Target: a density of 5.091 g/cm³ for AlBAs2 (R3m), with a tolerance of 0.040 g/cm³. We vary the pressure and calculate each case with PBE+D3(BJ) in Quantum ESPRESSO. The available runs are at 0, 5, 10, 15 and 20 GPa only.

Run one, at 0 GPa: 4.290 g/cm³. The value so far is too low. Since pressure raises the density, the next setting to try is 5 GPa, and it gives 4.519 g/cm³.

We moved toward the target but not far enough. The next run, at 10 GPa, gives 4.717 g/cm³. A straight line through the last two runs reaches the target at about 19.4 GPa. The nearest available setting is 20 GPa, and it gives 5.065 g/cm³. That meets the target: 20 GPa, with 5.065 g/cm³, after four runs.